The aim is to find which of 14 crystals that contain scandium has a Debye temperature of 118 K, within 20 K. The Debye temperature is calculated for one candidate at a time with PET-OMAD-S in UPET 0.3.1. For each candidate, the mean atomic mass is available in advance:

```
candidate,structure,mean atomic mass (u)
Sc4AlN5,I4/m,27.7
Sc4Ga3PN8,Pm,33.3
Sc6In2CN,Fm-3m,52.5
YSc3InN5,R3m,40.9
YScPt2Sb2,P-4m2,127.9
Sc3AlGa2N6,C2/m,32.1
Sc2ZnGa,P4/mmm,56.3
ScGa2Cu3O6,C2/m,39.3
YSc3Cu4,Im-3m,59.7
ScNbCS,R3m,45.5
Sc4GaN5,I4/mmm,32.0
Sc4Se3N,Pm-3m,53.8
Sc4AlInSb6,Cm,87.7
Sc5AlN6,Cm,28.0
```

The candidates are crystals that contain scandium. For such crystals that contain scandium, earlier results link a higher mean atomic mass with a lower Debye temperature in most cases. The choice relies on this link.

For the first candidate, Sc4Se3N, the Debye temperature comes out as 437 K. To bring the value down, Sc4AlInSb6 is calculated next, with a higher mean atomic mass of 87.7 u. It yields 123 K. This crystal meets the target, which ends the search.